Target minimum direct gap for TlPF6 (R-3m): a scan over biaxial strain in the (0001) plane

At which biaxial strain in the (0001) plane does TlPF6 (R-3m) have a minimum direct gap of 7.45 eV, to within 0.01 eV? We address this with HSE06@PBE calculations in GPAW. The geometries used here come from an earlier relaxation with PBEsol. Only the settings -1, 0, +1 and +2 % were available for the runs.

At 0 %, the calculation yields 7.48 eV. The value exceeds the target. A second run at +2 % is needed to find the direction. It yields 7.53 eV. The last two runs suggest, on a straight line, a setting of about −1.2 %. The closest available choice is −1 %, which gives 7.45 eV. The result is within the tolerance. No further runs are needed.